The transverse strain of FeCoNiPt (Pmmm) as a function of strain along [010] under uniaxial stress

The goal is a transverse strain of −0.36 % for FeCoNiPt (Pmmm), within 0.07 %. We vary the strain along [010] under uniaxial stress and calculate with EAM in LAMMPS. Calculations are available only at -1.5, -0.75, +0.75 and +1.5 %.

We start at +1.5 %. This gives −0.64 %. Because a crystal that is stretched in one direction usually shrinks across it, a result that is too low points to +0.75 %. That setting gives −0.33 %. At +0.75 %, the result is −0.33 %. This is within the tolerance. The search needed two runs. Interpolated, the setting for exactly −0.36 % is about +0.823 %.